The task is to find which of 13 films that contain tin has a surface energy of 1.433 J/m², within 0.030 J/m². The surface energy is calculated for one candidate at a time, with LDA in CP2K 2026.2.

For each candidate, the mean nearest-neighbour distance is known from previous calculations. The table collects these values.

<table>
<tr><th>candidate</th><th>crystal structure</th><th>film</th><th>mean nearest-neighbour distance (Å)</th></tr>
<tr><td>CdSnTe2(11-20)</td><td>R-3m</td><td>6.5 Å</td><td>2.89</td></tr>
<tr><td>SnPbTeS(11-20)</td><td>R3m</td><td>4.3 Å</td><td>2.70</td></tr>
<tr><td>Sn2SeS(100)</td><td>Pmn2_1</td><td>4.1 Å</td><td>2.64</td></tr>
<tr><td>SnS(010)</td><td>Pnma</td><td>6.0 Å</td><td>2.46</td></tr>
<tr><td>GeSnS2(010)</td><td>Cm</td><td>7.8 Å</td><td>2.47</td></tr>
<tr><td>Ag3Sn(100)</td><td>Pmmn</td><td>7.2 Å</td><td>2.89</td></tr>
<tr><td>Ni3Sn2Sb2(001)</td><td>C2/m</td><td>10.2 Å</td><td>2.51</td></tr>
<tr><td>MgSnN2(11-20)</td><td>R3m</td><td>3.4 Å</td><td>1.93</td></tr>
<tr><td>TiSnO4(010)</td><td>Cmmm</td><td>10.0 Å</td><td>1.94</td></tr>
<tr><td>Si2Ge2SnC(100)</td><td>Imm2</td><td>3.6 Å</td><td>2.10</td></tr>
<tr><td>Cu2Sn3(0001)</td><td>P6_3/mmc</td><td>12.6 Å</td><td>2.60</td></tr>
<tr><td>GeSn2C(11-20)</td><td>R3m</td><td>5.9 Å</td><td>2.16</td></tr>
<tr><td>GeSnTeSe(11-20)</td><td>R3m</td><td>8.3 Å</td><td>2.66</td></tr>
</table>

Earlier results cover films that contain tin. In them, a lower surface energy usually accompanies a larger mean nearest-neighbour distance. That trend guides which candidate comes next.

The search starts with SnS(010). The result is 0.598 J/m². Too low. The next pick is MgSnN2(11-20), whose mean nearest-neighbour distance is smaller, at 1.93 Å. The result is 1.413 J/m². The match is found. The search ends here, after two runs.